Calculations with LDA, run in CP2K, can tell us at which biaxial strain in the (0001) plane the density of AlGa2Sb2As (P3m1) comes to 5.02 g/cm³, within a tolerance of 0.01 g/cm³. Only the following settings can be computed: 0, +0.5, +1 and +1.5 %.

We begin at 0 %, which gives 5.14 g/cm³. It is known that stretching a crystal usually lowers its density. Because the result obtained so far is too high, the next run uses +1 %, and it yields 5.06 g/cm³. A linear estimate from the last two runs puts the target near +1.50 %. The nearest setting we can use is +1.5 %, and it yields 5.03 g/cm³. This is close enough to the target of 5.02 g/cm³, so the search stops after three runs.

Taken together, the runs described above look like this, listed in the order they were performed.

```
strain (%),density (g/cm³)
0,5.14
1,5.06
1.5,5.03
```